## Reaching a target mean nearest-neighbour distance for Ba2HfTiO6 (P4/mmm) by adjusting the biaxial strain in the (001) plane

Here is our question. At which biaxial strain in the (001) plane does the mean nearest-neighbour distance of Ba2HfTiO6 (P4/mmm) reach 2.1591 Å, within 0.0010 Å? We answer it with PBEsol calculations in VASP 6.6.1. Keep in mind that only a few settings are available. They are -1.5, -0.75, 0, +0.75 and +1.5 %.

First we try -1.5 %. We obtain 2.1540 Å. The current value is too low. Here the physics helps, since stretching a crystal usually moves its atoms apart. The next setting is therefore -0.75 %. It gives 2.1596 Å. The result is close enough to the target of 2.1591 Å. We can stop the search now.